The aim here is to find the biaxial strain in the (0001) plane at which the band gap of NaBiS2 (R-3m) reaches 1.39 eV, to within 0.01 eV. This was done with calculations using PBEsol in FLEUR. The geometries come from an earlier relaxation with PBE. Because the available runs cover just -1.5, -1, -0.5 and 0 %, the question can only be answered to the resolution of these settings.

The search began with a run at 0 %, giving 1.35 eV.

The first run used the setting at one end of the available range, and the value it gave was too low. This meant that only the settings on one side of it were left to try, so the next run used -0.5 %, which gave 1.39 eV.

Since this is within the tolerance, the search stopped at this point, having taken two runs.